Task: among 13 crystals with the rock-salt structure, find one with a minimum direct gap of 5.5 eV, within 0.2 eV. The minimum direct gap is calculated one candidate at a time with G0W0@LDA in ABINIT 10.8.3. Structures come from an earlier relaxation with PBE. Candidates with their known mean atomic mass:

| candidate | mean atomic mass (u) |
|---|---|
| LiH | 3.97 |
| KCl | 37.27 |
| AgI | 117.39 |
| CaS | 36.07 |
| AgBr | 93.89 |
| NaBr | 51.45 |
| SrS | 59.84 |
| SrTe | 107.61 |
| NaI | 74.95 |
| RbF | 52.23 |
| KBr | 59.50 |
| KI | 83.00 |
| SrSe | 83.30 |

Among crystals with the rock-salt structure, those with a higher mean atomic mass mostly have a smaller minimum direct gap, according to earlier results. The choice follows that.

A first run on AgI returns a minimum direct gap of 3.3 eV. To bring the value up, the next candidate has a lower mean atomic mass: NaI (74.95 u). It returns 5.6 eV. With this result, the crystal sought is identified.